**Screening of crystals of space group P3 for a target density**

The search covers 11 crystals of space group P3, with the aim of finding a density of 3.229 g/cm³ (tolerance 0.400 g/cm³). Candidates were calculated one after another with PBEsol in GPAW. The candidates and their known values of mean atomic mass are given in the table below.

| candidate | mean atomic mass (u) |
|---|---|
| Ba3Si6N4O9 | 35.5 |
| TiSi3O8 | 21.7 |
| SiGePb2O8 | 53.6 |
| Si3Ge3N8 | 29.6 |
| Hf4TiTa5Si6 | 114.7 |
| Hf3Ru3BiAs2 | 133.1 |
| KNaTeO3 | 39.6 |
| Si3GeO8 | 23.7 |
| Si3SnO8 | 27.6 |
| TaNbCN | 75.0 |
| Hf4Ta5VSi6 | 114.9 |

For crystals of space group P3, earlier results indicate that the density tends to be higher when the mean atomic mass is higher. This was used to select the next candidate. Starting with TiSi3O8, the density comes out as 2.049 g/cm³. The result is too low. The next candidate, Si3Ge3N8, has a higher mean atomic mass (29.6 u) and gives 4.243 g/cm³. The linear estimate from the last two results is a mean atomic mass of about 25.9 u. The closest remaining candidate is Si3SnO8, with 27.6 u, and it yields 2.607 g/cm³. The search was stopped after three runs. According to the results so far and the rule used to select candidates, the sought crystal should have a mean atomic mass in the range 27.6 u to 29.6 u. No untried candidate lies in this range, and the closest value obtained was 2.607 g/cm³, for Si3SnO8.